Calculations with PBEsol in VASP are used to identify which of 8 antimony-doped crystals has a change in volume per atom of 2.51 %, within 0.10 %. The candidates are treated one at a time.

The following table lists the distance to the site's neighbours of the candidates, taken from earlier calculations.

```
candidate  crystal structure                      defect  mean distance to neighbours (Å)
Cd3TeSeS                P3m1  Sb-doped, cell of 24 atoms                            2.743
TiSnO4                 F-43m  Sb-doped, cell of 24 atoms                            1.920
AlP                 wurtzite  Sb-doped, cell of 36 atoms                            2.584
Si4Ge3Sn5               P3m1  Sb-doped, cell of 36 atoms                            2.754
ZnCdTe2                 P3m1  Sb-doped, cell of 36 atoms                            2.722
SiC                       Cm  Sb-doped, cell of 32 atoms                            2.182
Ge2SiN4               spinel  Sb-doped, cell of 56 atoms                            1.993
GeTe                     R3m  Sb-doped, cell of 32 atoms                            2.903
```

Among antimony-doped crystals, a larger distance to the site's neighbours has mostly gone with a smaller change in volume per atom in earlier results, and the search makes use of this.

The search begins with Sb-doped Si4Ge3Sn5, which gives 1.78 %. This is too low, so a crystal with a smaller distance to the site's neighbours is taken next: Sb-doped AlP, whose distance to the site's neighbours is 2.584 Å. It gives 2.01 %. A straight line through the last two results puts the target at a distance to the site's neighbours of about 2.214 Å. Of the remaining candidates, Sb-doped SiC comes nearest (2.182 Å), and it gives 2.47 %. The search is complete, since this crystal meets the target, 2.51 %.